**Identification of a crystal with the required density of states near the Fermi level among films that contain titanium**

Sought is the crystal among 13 films that contain titanium with a density of states near the Fermi level of 0.41 states/eV per atom, within 0.02 states/eV per atom. The density of states near the Fermi level is calculated one candidate at a time with PBEsol in the unnamed plane-wave code. The mean nearest-neighbour distance of each candidate is known from earlier calculations and is listed below.

```json
[
  {"candidate": "Ti5Al12Co5Ge8(010)", "crystal structure": "–", "film": "10 Å, Ge at the surface", "mean nearest-neighbour distance (Å)": 2.512},
  {"candidate": "Ti5Al12Co5Pt8(010)", "crystal structure": "–", "film": "10 Å, Pt at the surface", "mean nearest-neighbour distance (Å)": 2.455},
  {"candidate": "Th3Ti2N5(001)", "crystal structure": "–", "film": "13 Å, Ti at the surface", "mean nearest-neighbour distance (Å)": 2.188},
  {"candidate": "Hf4Ti2Ta9(001)", "crystal structure": "–", "film": "9 Å, Ti at the surface", "mean nearest-neighbour distance (Å)": 2.701},
  {"candidate": "Hf2Ti2C3N(11-20)", "crystal structure": "R-3m", "film": "6.3 Å", "mean nearest-neighbour distance (Å)": 2.049},
  {"candidate": "TiAlCoRu(110)", "crystal structure": "F-43m", "film": "10.4 Å", "mean nearest-neighbour distance (Å)": 2.481},
  {"candidate": "ZrTiC2(11-20)", "crystal structure": "R-3m", "film": "9.5 Å", "mean nearest-neighbour distance (Å)": 2.116},
  {"candidate": "TiAl4Co(010)", "crystal structure": "Amm2", "film": "9.8 Å", "mean nearest-neighbour distance (Å)": 2.512},
  {"candidate": "HfTiNbN3(11-20)", "crystal structure": "P3m1", "film": "7.7 Å", "mean nearest-neighbour distance (Å)": 2.057},
  {"candidate": "Ti5Al12Co5Si8(010)", "crystal structure": "–", "film": "10 Å, Si at the surface", "mean nearest-neighbour distance (Å)": 2.461},
  {"candidate": "TiSi(110)", "crystal structure": "Pnma", "film": "6.3 Å", "mean nearest-neighbour distance (Å)": 2.421},
  {"candidate": "Sc3Ti2As5(001)", "crystal structure": "–", "film": "14 Å, Ti at the surface", "mean nearest-neighbour distance (Å)": 2.580},
  {"candidate": "Hf2TiN3(100)", "crystal structure": "P2_1/m", "film": "10.8 Å", "mean nearest-neighbour distance (Å)": 2.101}
]
```

Among films that contain titanium, a larger mean nearest-neighbour distance has mostly been found together with a higher density of states near the Fermi level in earlier calculations, and the search is guided accordingly.

The first candidate is Th3Ti2N5(001), with a density of states near the Fermi level of 0.73 states/eV per atom.

The result is too high. Hf2Ti2C3N(11-20), whose mean nearest-neighbour distance is smaller at 2.049 Å, follows and gives 0.42 states/eV per atom.

The crystal sought is thus identified after two runs.